Finding the share of S replaced by Se at which AlAgS2 (P3m1) reaches a target distance to the site's neighbours

We want the share of S replaced by Se at which AlAgS2 (P3m1) has a distance to the site's neighbours of 2.4897 Å. A tolerance of 0.0006 Å is allowed. The runs use HSE06 in the unnamed plane-wave code. The setting is limited to a fixed set. It can take 0, 5.56, 12.5 and 25 %, and nothing in between.

At 5.56 %, the first run gives 2.4870 Å.

Too low. With one point the direction is unclear. A second run at 25 % gives 2.4894 Å. The result lies within the tolerance, so the search is over.